Among 12 crystals of space group P3m1, the workflow seeks one with a volume per atom within 0.600 Å³ of 22.758 Å³, calculating the volume per atom with revTPSS in VASP 6.6.1 for one candidate at a time.

Known mean atomic mass for all candidates:

| candidate | mean atomic mass (u) |
|---|---|
| B2SbN | 39 |
| ScBN2 | 21 |
| GaIn2P3 | 65 |
| Cd2TeSe | 108 |
| ScInN2 | 47 |
| TaWMoP3 | 92 |
| InBN2 | 38 |
| Si5Ge2Sn | 51 |
| ScGaN2 | 36 |
| CsLiSO | 47 |
| ScAlN2 | 25 |
| NaLiSO | 19 |

Within crystals of space group P3m1, candidates with a higher mean atomic mass have mostly shown a larger volume per atom in earlier results, which directs the selection.

The search starts with B2SbN, whose volume per atom comes out as 11.897 Å³.

This is too low, so the next candidate has a higher mean atomic mass: TaWMoP3, with 92 u. It gives 14.631 Å³.

To raise the result, Cd2TeSe is tried, with a higher mean atomic mass of 108 u. It gives 32.100 Å³.

The search ended without a match. Based on the results so far and the search rule, the wanted crystal should have a mean atomic mass between 92 u and 108 u, but no untried candidate falls in that range. The closest result was that of TaWMoP3, at 14.631 Å³.